This search asks which of 8 crystals that contain zirconium reaches a density of states near the Fermi level of 0.92 states/eV per atom, with a tolerance of 0.03 states/eV per atom. The calculations use PBEsol in VASP and treat the candidates one by one.

Earlier calculations have already provided the mean nearest-neighbour distance for every candidate, as shown in the table below.

| candidate | structure | mean nearest-neighbour distance (Å) |
|---|---|---|
| Zr2HfTaMo2 | Imm2 | 2.8132 |
| Zr2HfCN2 | P-3m1 | 2.2591 |
| ZrTiGe | I4/mmm | 2.6201 |
| Zr3HfN4 | Pm-3m | 2.2694 |
| ZrTi | Pmmn | 2.9724 |
| YZrPt4 | F-43m | 2.8068 |
| Zr3Cu4Ge2 | P-62m | 2.5233 |
| ZrPtSiGe | Pm | 2.5734 |

Earlier results for crystals that contain zirconium show that those with a larger mean nearest-neighbour distance mostly have a higher density of states near the Fermi level as well, and we can use this to guide our choice. The first candidate is Zr3HfN4, and the calculation gives a density of states near the Fermi level of 0.32 states/eV per atom. This is too low, so we next try a crystal with a larger mean nearest-neighbour distance: YZrPt4, whose mean nearest-neighbour distance is 2.8068 Å. It gives 0.61 states/eV per atom. The result is too low. Following our rule, we turn to ZrTi, which has a larger mean nearest-neighbour distance of 2.9724 Å, and obtain 1.14 states/eV per atom. Since the result is too high, the next candidate should have a smaller mean nearest-neighbour distance. Zr2HfTaMo2, at 2.8132 Å, gives 1.07 states/eV per atom. This is where the search finishes, and it finishes without finding the crystal we wanted. From what we have learned so far, and following the rule behind the search, its mean nearest-neighbour distance ought to fall between 2.8068 Å and 2.8132 Å. None of the remaining candidates has a mean nearest-neighbour distance in that interval, so no further runs are needed. For reference, the best result came from Zr2HfTaMo2, at 1.07 states/eV per atom.